The aim is to find the biaxial strain in the (0001) plane at which TiSe (NiAs type) has a volume per atom of 16.7 Å³ to within 0.1 Å³, using r2SCAN+rVV10 in the unnamed code. Only -2.4, -1.2, 0, +1.2 and +2.4 % can be used as settings for the runs.

The first run, at 0 %, gives 17.0 Å³. The value so far is too high. Since stretching a crystal usually gives it more volume, the next run uses -1.2 %, which gives 16.7 Å³. Close enough to 16.7 Å³, so the search is complete.